We look for an elastic constant C44 of 54 GPa, within 4 GPa, among 13 crystals of space group R-3c. One crystal is calculated at a time. The method is PBEsol, and the program is the unnamed code.

Earlier calculations give the mean nearest-neighbour distance for every candidate. They are listed here.

```
candidate	mean nearest-neighbour distance (Å)
Ga2O3	1.931
Zr3N	2.244
Cs6BrCl3O	3.058
ScInO3	2.052
Sr3LiAsO6	2.066
TaCuO3	1.975
Sc2O3	2.056
In2S3	2.558
Gd2O3	2.262
Lu2O3	2.173
LiOsO3	1.910
Zr3C	2.284
LiWO3	1.965
```

The choice of candidate relies on earlier results for crystals of space group R-3c. In those results, the elastic constant C44 is mostly lower where the mean nearest-neighbour distance is larger.

The first crystal tried is LiWO3, with an elastic constant C44 of 115 GPa. The value is too high. The next crystal, Zr3C, has a larger mean nearest-neighbour distance of 2.284 Å. The result is 57 GPa. This crystal is the one that was searched for.